Matching a target volume per atom among crystals of space group R3m

The question was which of 13 crystals of space group R3m had a volume per atom of 9.4 Å³, within 0.7 Å³. The volume per atom was calculated for one candidate at a time with PET-OMat-S in UPET. The candidates are listed below with their known mean atomic mass.

```
candidate,mean atomic mass (u)
Si7Ge,34
AlIn3Sb4,107
NaSc3HgSbAs3,78
Ga2In2SbAs3,89
ZrSi3Ge2C2,43
Ag3Au3Sb2,145
YGaIn3N5,57
GaIn3SbAs3,95
Ti3TaCo8,66
ZnCd3Se3S,84
B5SbAs3P,43
Hg5Se2S3,126
TiVCN,31
```

For crystals of space group R3m, earlier results indicated that the volume per atom was mostly larger where the mean atomic mass was higher. This rule guided the search.

1. The first candidate was Ti3TaCo8, whose volume per atom came out as 12.3 Å³.
2. A candidate with a lower mean atomic mass was needed because the result was too high. ZrSi3Ge2C2, with 43 u, gave 15.2 Å³.
3. The value for ZrSi3Ge2C2 ran against the rule of thumb. The mean atomic mass was therefore not the only factor. Since the value exceeded the target, the next candidate was TiVCN, with a lower mean atomic mass of 31 u. Its result was 9.4 Å³.

The search ended here, since this was the crystal that had been sought.